Search over thickness of a film with (11-20) faces for a target minimum direct gap in AlInAs2 (P3m1)

Below, the thickness of a film with (11-20) faces is varied for AlInAs2 (P3m1) until its minimum direct gap lies within 0.1 eV of 1.8 eV. The calculations were done in VASP with r2SCAN. Keep in mind that runs exist for 4.1, 8.3, 12.4 and 16.6 Å only.

At 12.4 Å, the first run gives 1.5 eV. Too low. Since one point says nothing about the direction, we make a second run at 16.6 Å, which gives 1.4 eV. The last step went the wrong way, so the next run is at 4.1 Å, on the other side. It gives 2.3 eV. Since the results at 4.1 Å and 12.4 Å bracket the target, we try 8.3 Å, which lies between them, and get 1.9 eV. The result lies within the tolerance, and no further runs are needed.